# Finding the share of Ga replaced by Al at which Ga2O3 (C2/m) reaches a wanted volume per atom

Using UPET 0.3.1 with PET-OMAD-S, we search for the share of Ga replaced by Al at which the volume per atom of Ga2O3 (C2/m) equals 9.777 Å³, allowing 0.060 Å³. Runs can be performed at 0, 25, 50, 75 and 100 %, but not at any intermediate setting.

A first run at 25 % gives 10.230 Å³. The value is above the target. A second run at 75 % is needed to find the direction, and gives 9.757 Å³. This lies within the tolerance, which completes the search. Between the calculated points, a value of exactly 9.777 Å³ corresponds to about 72.9 %.